Target: Fermi velocity of 2.98 ×10⁵ m/s ± 0.10 ×10⁵ m/s among 11 crystals of space group Amm2. Candidates are calculated one by one with PBE in FLEUR MaX-R8.1. Before the calculations, each structure was relaxed using PBEsol. The mean atomic mass is already known for every candidate:

<table>
<tr><th>candidate</th><th>mean atomic mass (u)</th></tr>
<tr><td>Ca2GaSb</td><td>68</td></tr>
<tr><td>BaCdSn2</td><td>122</td></tr>
<tr><td>Ca2SnSb</td><td>80</td></tr>
<tr><td>Zr2NiPt</td><td>109</td></tr>
<tr><td>CdCoB2</td><td>48</td></tr>
<tr><td>Au2BrCl</td><td>127</td></tr>
<tr><td>MnWC2</td><td>66</td></tr>
<tr><td>CoAuB2</td><td>69</td></tr>
<tr><td>La2AuPt</td><td>167</td></tr>
<tr><td>CaCdSn2</td><td>97</td></tr>
<tr><td>ScNbSi2</td><td>49</td></tr>
</table>

Among crystals of space group Amm2, a higher mean atomic mass has mostly gone with a higher Fermi velocity in earlier results. The search uses this to pick candidates.

The first candidate is Ca2SnSb. Its Fermi velocity comes out as 4.78 ×10⁵ m/s.

The result is too high. Moving to a lower mean atomic mass, CdCoB2 at 48 u gives 2.96 ×10⁵ m/s.

The result is close enough to 2.98 ×10⁵ m/s, and the search ends with this crystal.